Searching crystals of space group Pmn2_1 that contain carbon for a given Young's modulus

I wanted one of 8 crystals of space group Pmn2_1 that contain carbon with a Young's modulus of 87.94 GPa, within 6.00 GPa. The candidates were calculated one by one with MACE-MPA-0 in MACE. Earlier calculations give the following formation energy for the candidates:

```
candidate  formation energy (eV/atom)
WSiC2                           0.160
GePb2C                          0.894
ZrSiSnC                        -0.005
ZrHfCN                         -1.315
Co2SeC                          0.195
GeSn2C                          0.493
MnCoSeC                         0.105
Si2SnC                          0.355
```

Earlier results for crystals of space group Pmn2_1 that contain carbon show that a higher formation energy mostly goes with a lower Young's modulus, so that's a useful guide for picking the next candidate. First up: GePb2C, with a Young's modulus of 48.36 GPa. That's below the target. Next is GeSn2C, whose formation energy is lower at 0.493 eV/atom, and it gives 85.02 GPa. It's within the tolerance, so this is the one. Total: two runs.